For Ga2TeS (single layer) I wanted the share of Te replaced by Se at which the band gap reaches 1.8 eV, within 0.1 eV. I searched for it with GLLB-SC calculations in GPAW. All structures come from an earlier relaxation with r2SCAN, and I used them as they were. The settings are limited to 0, 33.3, 66.7 and 100 %, so any run has to use one of them.

At 100 %, the first run gave 3.4 eV. My first run used a setting at one end of the available range, and its value was already too high. That left only the settings on one side, so I ran 66.7 % next, which gave 3.1 eV. Closer, but not yet there. Going further, to 33.3 %, gave 2.4 eV. Drawing a straight line through the last two results, I expected the target near 5 %. The closest setting I could use was 0 %, which gave 1.8 eV. Since this lies within the tolerance, no further runs were needed. The search took four runs in total.